# A crystal with a chosen longitudinal speed of sound among crystals of space group F-43m that contain ruthenium

The task is to find which of 13 crystals of space group F-43m that contain ruthenium has a longitudinal speed of sound of 6.1 km/s, within 0.1 km/s. The longitudinal speed of sound is calculated for one candidate at a time, with MACE-MPA-0 in MACE.

Earlier calculations supply the mean nearest-neighbour distance. The table gives it for every candidate.

```
candidate   mean nearest-neighbour distance (Å)
ZnCoRuGe                                 2.5639
FeCoRuSi                                 2.5097
MnCoRuSi                                 2.5119
TiNbRu4                                  2.6849
AlFeNiRu                                 2.5539
TaRuWMo                                  2.7431
TiTaRuW                                  2.7411
CrCoRuSi                                 2.5108
BaSrZrRuO6                               2.2013
AlAgRhRu                                 2.6847
AlCoCuRu                                 2.5426
TaVRuW                                   2.7130
TaNbRuW                                  2.7699
```

The candidates are crystals of space group F-43m that contain ruthenium. For such crystals of space group F-43m that contain ruthenium, earlier results link a larger mean nearest-neighbour distance with a lower longitudinal speed of sound in most cases. The choice relies on this link.

The first candidate is FeCoRuSi. Its longitudinal speed of sound comes out at 6.7 km/s. This lies above the target. The search moves to a larger mean nearest-neighbour distance. The candidate is AlAgRhRu (2.6847 Å), and it gives 4.9 km/s. Linear estimate: the target lies at a mean nearest-neighbour distance of about 2.5680 Å. Among those left, ZnCoRuGe is closest, with 2.5639 Å. It gives 5.4 km/s. That is too low. The next candidate has a smaller mean nearest-neighbour distance. It is CrCoRuSi, with a mean nearest-neighbour distance of 2.5108 Å. It gives 6.0 km/s. That is the crystal looked for. No further candidates are needed.